The question to be answered is at which thickness of a film with (110) faces the minimum direct gap of GaP (zinc blende) reaches 1.70 eV, within 0.02 eV. It is answered by calculations with PBEsol in Quantum ESPRESSO 7.5. Only a limited set of settings is available for the calculations, namely 3.8, 7.7, 11.5 and 15.4 Å.

The first run, at 15.4 Å, gives 1.61 eV. The value from the first run, made at a limiting setting, is too low. The search is thus confined to one side, and 11.5 Å is tried next, giving 1.64 eV. As the previous step was correct in direction but short of the target, the next run is made at 3.8 Å, giving 1.99 eV. The target is bracketed by the runs at 3.8 Å and 11.5 Å. At 7.7 Å, which lies in between, a value of 1.71 eV is obtained. This is within the tolerance, and the search is ended.